Here the search is over 13 crystals of space group Ibam for a band gap of 4.16 eV, allowing 0.20 eV. The calculations are done one at a time with PBE+D3(BJ) in VASP 6.6.1.

From earlier calculations, the mean nearest-neighbour distance of each candidate is already known:

```
candidate  mean nearest-neighbour distance (Å)
SiSe2                                    2.297
SiTe2                                    2.540
ZnCl2                                    2.300
BeI2                                     2.414
MgCl2                                    2.369
CdCl2                                    2.524
BeBr2                                    2.189
MgSiO3                                   1.690
SiS2                                     2.139
BeCl2                                    2.026
GeS2                                     2.242
GeSe2                                    2.394
SnSe2                                    2.577
```

Among crystals of space group Ibam, the earlier results show a trend: a larger mean nearest-neighbour distance mostly comes with a smaller band gap. This tells us where to look. First up is BeCl2, and its band gap is 6.54 eV. That is too high, so the next candidate should have a larger mean nearest-neighbour distance: ZnCl2, with 2.300 Å. It gives 4.15 eV. This crystal matches the target within tolerance, which ends the search.